# Data on MoSe2 (P6_3/mmc): biaxial strain in the (0001) plane and the resulting band gap

The band gap of MoSe2 (P6_3/mmc) is to be brought to 0.749 eV, within 0.005 eV, by adjusting the biaxial strain in the (0001) plane. Each setting is calculated with PBE+D3(BJ) using GPAW. Calculations are available only at the following settings: -3, -2, -1 and 0 %.

The search begins at 0 %, which gives 0.719 eV. The search proceeds to −1 % and obtains 0.747 eV. This follows from the first run, made at the edge of the range, having returned too low a value, which left only one side to explore. The result agrees with the target of 0.749 eV within the tolerance, so the search stops here.